The task: find one of 11 crystals of space group I-42m whose density of states near the Fermi level is 0.232 states/eV per atom, within 0.010 states/eV per atom. We calculate candidates one by one with r2SCAN in VASP.

Earlier work gives us the mean nearest-neighbour distance for all candidates. The table collects them.

```
candidate	mean nearest-neighbour distance (Å)
ZnCu2PbS4	2.34
CoCu2GeTe4	2.57
In2CdGeBi4	2.82
KNb2BiO6	2.15
Cu3PTe4	2.54
NaScRu2O6	2.01
Cu2HgPbTe4	2.66
KYNb2O6	2.12
Cu2HgPbS4	2.37
CoCu2SnSe4	2.43
CdAu2GeTe4	2.70
```

Earlier data on crystals of space group I-42m show a trend. Those with a larger mean nearest-neighbour distance mostly have a lower density of states near the Fermi level. We let this trend guide the search. We start with Cu3PTe4. The result is 0.151 states/eV per atom. The result lies below the target. The next candidate needs a smaller mean nearest-neighbour distance. We take Cu2HgPbS4 (2.37 Å) and get 0.234 states/eV per atom. This is the crystal we are looking for, so the search ends.